This search covered 12 crystals that contain zirconium and sought a maximum zone-centre phonon frequency without LO shift of 633.5 cm⁻¹, within 20.0 cm⁻¹. Each candidate was calculated individually with PBEsol using the unnamed plane-wave code. The following table lists the candidates together with their mean nearest-neighbour distance, taken from earlier calculations.

| candidate | structure | mean nearest-neighbour distance (Å) |
|---|---|---|
| ZrTiPb2O6 | P4/mcc | 2.1171 |
| Zr4AlSiN2 | P-6m2 | 2.4069 |
| ZrNb2Pb3O9 | Cm | 2.1317 |
| Zr2TiPtSi4 | Pm | 2.5316 |
| ZrNbTe2Se2 | P2/m | 2.6826 |
| ZrTiC2 | P4/mmm | 2.2450 |
| MgZr2P3Cl | P4/mmm | 2.5869 |
| ZrGeO4 | Pmn2_1 | 1.9425 |
| Zr2WN3 | P-3m1 | 2.2134 |
| Zr2GaSb3 | P-4m2 | 2.8899 |
| ZrSnO4 | Pc | 2.0337 |
| SrZr2PbO6 | I-42m | 2.1912 |

Among crystals that contain zirconium, a larger mean nearest-neighbour distance had mostly gone with a lower maximum zone-centre phonon frequency without LO shift in earlier results, and this was used to select the next candidate. First, 532.6 cm⁻¹ was obtained for Zr4AlSiN2. To raise the result, we selected ZrTiC2, whose mean nearest-neighbour distance of 2.2450 Å was smaller, and obtained 639.1 cm⁻¹. This crystal was accordingly the one sought, and no further candidates were examined after two runs.